### Which of the crystals of space group P-3m1 reaches a target effective hole mass

Candidates from a set of 15 crystals of space group P-3m1 are calculated one at a time with r2SCAN in VASP, until one shows an effective hole mass of 0.630 mₑ within 0.050 mₑ.

We collect the minimum direct gap of the candidates, taken from earlier calculations, in the following table.

| candidate | minimum direct gap (eV) |
|---|---|
| GaAu2BiO4 | 1.4 |
| Ce2HfO6 | 1.9 |
| Mg4ZnCdO6 | 2.8 |
| MgZn2N2 | 0.7 |
| Ba3SeO2 | 2.1 |
| Si5Ge | 1.4 |
| CsAu3Te2 | 2.6 |
| SrAg2Te2 | 1.4 |
| Zr2As2S | 1.1 |
| Y3Sc2InN6 | 1.5 |
| ZrHf2O6 | 4.2 |
| YSc2N3 | 1.1 |
| AlInCu2S4 | 1.6 |
| Zr2SN2 | 2.0 |
| YAl2BiO6 | 2.9 |

For crystals of space group P-3m1, earlier results link a larger minimum direct gap to a larger effective hole mass in most cases, which directs the search.

The first candidate, ZrHf2O6, gives 0.711 mₑ. Being above the target, this points to a crystal with a smaller minimum direct gap, and YAl2BiO6, at 2.9 eV, yields 1.519 mₑ. Contrary to the rule of thumb, YAl2BiO6 lands further from the target, which shows that minimum direct gap is not all that counts. The search goes on. Since the result is too high, the next candidate has a smaller minimum direct gap. For GaAu2BiO4 (1.4 eV), we obtain 0.511 mₑ. The straight line through the last two results meets the target at a minimum direct gap of about 1.6 eV, so AlInCu2S4, with 1.6 eV, comes next. It gives 0.770 mₑ. The value exceeds the target, and we choose Y3Sc2InN6, whose minimum direct gap is smaller at 1.5 eV. It gives 0.638 mₑ. This crystal is the one sought, and the search ends.